**Finding the biaxial strain in the (0001) plane that gives Ge3Sn (P6_3mc) a chosen density**

The density of Ge3Sn (P6_3mc) is to reach 5.31 g/cm³ within 0.01 g/cm³. The biaxial strain in the (0001) plane needed is found by calculations with GFN1-xTB in tblite. Calculations can be run at -1, -0.5, 0, +0.5 and +1 % and at no other settings.

The first run, at −1 %, gives 5.41 g/cm³. As stretching a crystal usually lowers its density, a value that is too high points to −0.5 %. That run gives 5.37 g/cm³.

Right direction, not far enough. Next 0 %: 5.34 g/cm³. The last two runs, joined by a straight line, put the target near +0.50 %. At +0.5 %, the closest setting available: 5.31 g/cm³. That matches 5.31 g/cm³ within tolerance, and the search stops here, after four runs.